Adjusting the strain along [001] under uniaxial stress to give WMo3N4 (C2/m) a chosen density

For WMo3N4 (C2/m), the task is to find the strain along [001] under uniaxial stress at which the density comes to 11.01 g/cm³, give or take 0.01 g/cm³. The runs were done with r2SCAN in VASP. Since the calculations can only be done at -2, -1, 0, +1 and +2 %, the question really comes down to which of these settings gets closest.

At +1 %, the starting point, the result is 10.83 g/cm³. The current result is too low, and stretching a crystal usually lowers its density. Putting those two together, the next setting to try was -1 %. It gave 10.95 g/cm³. From the last two runs, a linear estimate gives about -2.0 %. Taking the nearest available setting, -2 %, the result is 11.01 g/cm³. At -2 % the result is 11.01 g/cm³, which is within range of 11.01 g/cm³. So the search ends here, after three runs.

Below are all the runs described above, listed in the order I made them.

| strain (%) | density (g/cm³) |
|---|---|
| 1 | 10.83 |
| -1 | 10.95 |
| -2 | 11.01 |